The aim is to find the biaxial strain in the (11-20) plane at which Nb4CN3 (P-3m1) has a density of 8.650 g/cm³, within 0.010 g/cm³. Method: PBEsol in Quantum ESPRESSO. Calculations can be done at -2.4, -1.6, -0.8 and 0 % and at no other setting.

The search starts at 0 %, with a result of 8.379 g/cm³. So far the result is too low. Because stretching a crystal usually lowers its density, the search moves to −1.6 %, which gives 8.564 g/cm³.

By a straight line through the last two points, the target lies at about −2.34 %. −2.4 % is the nearest setting and gives 8.653 g/cm³. At −2.4 % the result is 8.653 g/cm³, which meets the target of 8.650 g/cm³ after three runs.